A value of the strain along [010] under uniaxial stress is looked for at which the minimum direct gap of Mg3Zn5Se4S4 (Pm) lies within 0.006 eV of 1.840 eV. The calculations are done in CP2K 2026.2 with PBE+D3. For the relaxation of the crystal structures, which was done before these calculations, PBEsol had been used. The choice of settings is limited, since a run can be set up only at -1.5, -0.75, 0, +0.75 and +1.5 %.

To begin with, a calculation is made at −0.75 %. It gives 1.850 eV. This value is too high. From a single run it cannot be told in which direction to go, so a second run is made at +0.75 %. It gives 1.896 eV. The value has moved away from the target. The setting is therefore changed in the other direction, to −1.5 %, where 1.822 eV is obtained. No available setting gives a result within the tolerance. The target, 1.840 eV, falls between the results of −1.5 % and −0.75 %, which are adjacent settings. Of these, −0.75 % comes closest, with 1.850 eV. If a straight line is drawn between the two results, it meets the target at roughly −1.02 %.